Searching crystals that contain phosphorus for a target Young's modulus

Sought: a crystal among 10 crystals that contain phosphorus with a Young's modulus of 157.58 GPa, to within 9.00 GPa. Calculations use PBE in Quantum ESPRESSO, one candidate after another. Each candidate's volume per atom is known from earlier calculations and appears in the following table.

| candidate | structure | volume per atom (Å³) |
|---|---|---|
| B3SbAsP | P3m1 | 14.64 |
| Y4P3N | Pm-3m | 20.96 |
| NbP | WC type | 16.02 |
| In4AsP3 | P-43m | 27.26 |
| In3BP4 | P-43m | 22.00 |
| KPb2PCl2 | P-6m2 | 29.88 |
| KScPBr | R3m | 27.00 |
| AlInP2 | P-4m2 | 23.47 |
| Cs2Rb2PI | R-3m | 56.13 |
| Al2GaP3 | P3m1 | 20.86 |

Within crystals that contain phosphorus, volume per atom and Young's modulus mostly move in opposite directions in earlier results, with a larger volume per atom giving a lower Young's modulus. This guides which candidate comes next. The search starts with NbP, which gives 281.67 GPa. Since the value is too high, KPb2PCl2 follows, with its larger volume per atom of 29.88 Å³. The result is 36.40 GPa. The last two results, joined by a straight line, suggest a volume per atom of about 23.03 Å³. Among the remaining crystals, AlInP2 at 23.47 Å³ is closest. It gives 97.27 GPa. The result is too low. Next is Y4P3N, whose volume per atom is smaller at 20.96 Å³, and it gives 161.85 GPa. Its result matches the target of 157.58 GPa within the tolerance, and the search stops after four runs.